To find which of 11 crystals of space group R3m has a mean nearest-neighbour distance of 2.454 Å within 0.020 Å, I calculated the candidates one by one with LDA in SIESTA 5.4.2.

For all candidates, the mean atomic mass is known beforehand. The values are listed below.

```
candidate	mean atomic mass (u)
Ga2Cd3O6	52.06
SnPb4TeSe4	139.10
NiAgPCl	58.25
CdHgTeS	118.16
Y2Pd2SiTe	91.06
ZnSnSb2	106.90
AlGaIn3P5	59.60
Ga4TeSe2S	74.56
Hg5Te4S	154.54
NiAgSbCl	80.94
Hf2V2N3	71.55
```

Among crystals of space group R3m, a higher mean atomic mass has mostly gone with a larger mean nearest-neighbour distance in earlier results, and I chose candidates accordingly. The mean nearest-neighbour distance of AlGaIn3P5, the first candidate, is 2.423 Å. Because this is too low, I picked Hf2V2N3 next, with a higher mean atomic mass (71.55 u). The calculation yields 2.088 Å. The result for Hf2V2N3 moved away from the target, contrary to the rule of thumb, so the mean atomic mass is clearly not the only factor. I continued the search from here. To raise the result, I turned to ZnSnSb2, which has a higher mean atomic mass of 106.90 u. Its result is 2.678 Å. A straight line through the last two results puts the target at a mean atomic mass of about 93.48 u. Of the remaining candidates, Y2Pd2SiTe comes nearest (91.06 u), and it gives 2.677 Å. The value is above the target. Moving to a lower mean atomic mass, I calculated Ga4TeSe2S, whose mean atomic mass is 74.56 u, and found 2.448 Å. This crystal is therefore the one I was looking for.